### Screening of films that contain nitrogen for a wanted band gap

A band gap of 1.360 eV, to within 0.070 eV, is the aim of a search among 12 films that contain nitrogen. Candidates are calculated one at a time with r2SCAN in VASP. For each candidate, the mean nearest-neighbour distance from earlier calculations is shown in the table.

```
candidate        crystal structure                    film  mean nearest-neighbour distance (Å)
Sc2Ga3N5(110)                    –  8 Å, Sc at the surface                                 2.07
Sc5GaN6(010)                  C2/m                   4.7 Å                                 2.16
Zr2AsN(110)                 P4/mmm                  10.1 Å                                 2.30
Sc4InN5(010)                  Immm                   9.0 Å                                 2.22
YN(110)                  rock salt                   8.6 Å                                 2.33
Ge3N4(0001)                 P6_3/m                   4.6 Å                                 1.78
InAlN2(010)                 Pna2_1                  10.0 Å                                 1.91
ScN(110)               zinc blende                   5.1 Å                                 2.04
SiN2(110)                     Pa-3                   7.9 Å                                 1.60
Al2InPN2(11-20)               P3m1                   5.2 Å                                 1.96
Ti2Mo2CN(010)                 Imm2                   8.4 Å                                 2.03
MgCd2C3N6(010)                C2/m                  10.3 Å                                 1.48
```

It is known from earlier results for films that contain nitrogen that the band gap is mostly smaller when the mean nearest-neighbour distance is larger. The search is directed accordingly.

A band gap of 2.652 eV is obtained for the first candidate, MgCd2C3N6(010). Since the target has been exceeded, InAlN2(010) is chosen for its larger mean nearest-neighbour distance of 1.91 Å, and it gives 1.637 eV. Linear estimation from the last two results gives a mean nearest-neighbour distance of about 2.03 Å. The nearest remaining candidate, Ti2Mo2CN(010) (2.03 Å), is calculated and gives 0.000 eV. With a straight line through the last two results, the target is placed at a mean nearest-neighbour distance of about 1.93 Å. Of the candidates left, Al2InPN2(11-20) is nearest, at 1.96 Å, and the result is 0.813 eV. From the results so far and the rule that guided the search, the wanted crystal is expected to have a mean nearest-neighbour distance between 1.91 Å and 1.96 Å. No untried candidate falls in this range, so the search is ended here. The closest result was obtained for InAlN2(010), with 1.637 eV.